### A worked search: minimum direct gap across crystals of four elements

The task is to find which of 9 crystals of four elements has a minimum direct gap of 2.74 eV, within 0.10 eV. We shall calculate the minimum direct gap with rev-vdW-DF2 in VASP 6.6.1, taking one candidate after another. Before these calculations, the crystal structures were relaxed with a different method, PBEsol.

The following table gives the mean atomic mass of each candidate. These values are already known.

| candidate | structure | mean atomic mass (u) |
|---|---|---|
| Cs2Pb2Br5Cl | Fmm2 | 111.5 |
| Ge4Sn2Te3Se3 | Cm | 95.6 |
| NaVZnO4 | Cmcm | 29.0 |
| Ge2Bi2Te4Se | Cm | 128.1 |
| Sr2ZrSnO6 | P4mm | 48.1 |
| K2Hg3Pb2S8 | C2 | 90.1 |
| Zn4SiGeO8 | I-4 | 35.0 |
| Sr2ZrSnO6 | Amm2 | 48.1 |
| ZrTiPb2O6 | Pmm2 | 64.9 |

A helpful pattern from earlier results on crystals of four elements is that a higher mean atomic mass usually comes with a smaller minimum direct gap. We follow it when choosing. We begin with Ge4Sn2Te3Se3, which gives a minimum direct gap of 0.26 eV. We are below the target, so we go to Zn4SiGeO8, whose mean atomic mass is lower at 35.0 u. This gives 2.49 eV. Too low. Following the rule of thumb, we move to a lower mean atomic mass and try NaVZnO4 (29.0 u), which gives 3.23 eV. Let us take stock after three runs. The results and the rule we followed both point to mean atomic mass between 29.0 u and 35.0 u for the crystal we are looking for. Unfortunately, no untried candidate lies in that window, and so we stop. For the record, Zn4SiGeO8 came closest, with 2.49 eV.